### Locating the share of Al replaced by Sc that yields a desired lattice parameter c for YAl3O6 (R3)

We determine the share of Al replaced by Sc at which YAl3O6 (R3) attains a lattice parameter c of 14.07 Å to within 0.05 Å, using LDA in the unnamed plane-wave code. Calculations are available only at 0, 33.3, 66.7 and 100 %.

The first run, at 0 %, gives 13.03 Å. The opening run at the edge of the range produced a value that is too low. With one side excluded, the search continues at 33.3 %, which yields 13.41 Å. From a straight line through the last two runs, the target lies near 91 %. Running at the nearest setting, 100 %, yields 14.09 Å. This value falls inside the tolerance, which concludes the search.